Runs at different values of the strain along [100] under uniaxial stress were performed with MACE-MPA-0 in MACE in order to bring the volume per atom of MnCrB8 (C2/m) to 7.483 Å³, within 0.007 Å³. Runs are possible at -1.2, 0, +1.2 and +2.4 % only, and no other settings were considered.

Starting at 0 %, the calculation yields 7.463 Å³. The last value was found to be too low. This points to the side of +2.4 %, because stretching a crystal usually gives it more volume, and a value of 7.537 Å³ was obtained with that setting. A linear estimate from the last two runs places the target at about +0.6 %. The calculation is therefore performed at +1.2 %, the closest available setting, and yields 7.500 Å³. No setting was found within the tolerance. The target, 7.483 Å³, falls between the values for the neighbouring settings 0 % and +1.2 %, of which +1.2 % comes closest with 7.500 Å³. A straight line between them gives the target at approximately +0.6 %.